We want the pressure at which Hf4Ti4CN7 (Amm2) has a lattice parameter a of 4.308 Å, to within 0.008 Å, and we find it with PBEsol calculations in VASP 6.6.1. The choice is limited to the settings that can actually be calculated, namely 0, 5, 10 and 20 GPa.

The first run, at 0 GPa, gives 4.377 Å.

With the current value too high, we can use a simple physical fact. Pressure usually shortens the lattice parameters. Following this, the search moves to 10 GPa and obtains 4.331 Å.

This is closer, but not there yet. The next run goes further, to 20 GPa, and gives 4.291 Å.

Neither 10 GPa nor 20 GPa works. These neighbouring settings give results on either side of the target of 4.308 Å, but both fall outside the tolerance. The best we can do is 20 GPa, which gives 4.291 Å, while a straight line between the two results crosses the target at about 15.8 GPa.